At which biaxial strain in the (0001) plane does the in-plane stress of Hf3N2 (R-3m) reach −5.025 GPa, within 0.900 GPa? We answer this with r2SCAN calculations in the unnamed code. The choice of settings is limited to -2, -1, +1 and +2 %.

The search begins at −2 %, with a result of −10.347 GPa.

It is known that more stretching needs more tensile stress. The value so far is too low, so the next run uses −1 %, with a result of −5.054 GPa.

This meets the target of −5.025 GPa within the tolerance, and the search stops.